### Finding the strain along [1-100] under uniaxial stress that gives GaAlN2 (P3m1) the right transverse strain

The question is which strain along [1-100] under uniaxial stress gives GaAlN2 (P3m1) a transverse strain of -0.20 %, within a tolerance of 0.05 %. Each step is a calculation with PET-MAD-S 1.6, carried out in UPET. Because runs can only be performed at -2, -1, +1 and +2 %, the question comes down to choosing among these settings.

A first calculation at -1 % yields 0.24 %. It is known that a crystal that is stretched in one direction usually shrinks across it. Since the value found so far is too high, the search shifts accordingly to +2 %, where the result is -0.46 %. A straight line through the last two runs reaches the target at about +0.9 %. The nearest available setting is +1 %, which gives -0.23 %. That is within the tolerance, so the search ends there, after three runs.